**Search over strain along [110] under uniaxial stress for the band gap of HfO2 (rutile)**

Calculations with PBEsol in Quantum ESPRESSO were used to find the strain along [110] under uniaxial stress at which the band gap of HfO2 (rutile) came to 3.94 eV, to within 0.01 eV. Runs were available for 0, +1, +2 and +3 %, and only for these.

A first run was made at 0 %. It gave 3.98 eV.
The first run used a setting at one end of the range and gave a value that was too high. The search therefore moved to the only side left and tried +1 %, which gave 3.94 eV.
The search ended here, since the result was within the tolerance.